## Locating a target minimum direct gap among crystals of three elements

The question is which of 9 crystals of three elements has a minimum direct gap of 1.775 eV, within 0.100 eV. The minimum direct gap is calculated for one candidate at a time with revPBE+D3(BJ) in CP2K 2026.2. Before these calculations, all structures were relaxed with PBE. Already known for all candidates, the mean atomic mass is listed below.

```
candidate  structure  mean atomic mass (u)
AlGa5N6           Cm                 38.30
SrSnO3          Pnma                 50.87
Ga3InN4           Cm                 47.50
Mg7ZnO8         P2/m                 22.72
NaHO            Cmcm                 13.33
CaCdF4        P4/mmm                 38.08
Ga2AsP           R3m                 61.34
Cu2PbO2         C2/c                 73.26
Mg6ZnO7         R-3m                 23.09
```

Among crystals of three elements, a higher mean atomic mass has mostly gone with a smaller minimum direct gap in earlier results. The choice of candidates follows this trend.

First in line is Mg6ZnO7, whose minimum direct gap is 3.328 eV. With the result too high, SrSnO3 is chosen for its higher mean atomic mass of 50.87 u. It yields 1.810 eV. That value lies close enough to 1.775 eV, and this crystal ends the search after two runs.